# The thickness of a film with (110) faces required for a set ionisation energy in SrCl2 (fluorite)

Exercise: at which thickness of a film with (110) faces does the ionisation energy of SrCl2 (fluorite) reach 6.157 eV, within 0.002 eV? We answer this with PBEsol calculations in the unnamed code. Consider only 7.3, 12.2, 17.1 and 22 Å, since runs at any other setting are not possible here.

The first run, at 17.1 Å, gives 6.152 eV.

Too low. To learn which way to move, a second run follows at 22 Å, giving 6.157 eV.

This lies within the tolerance, and the search ends.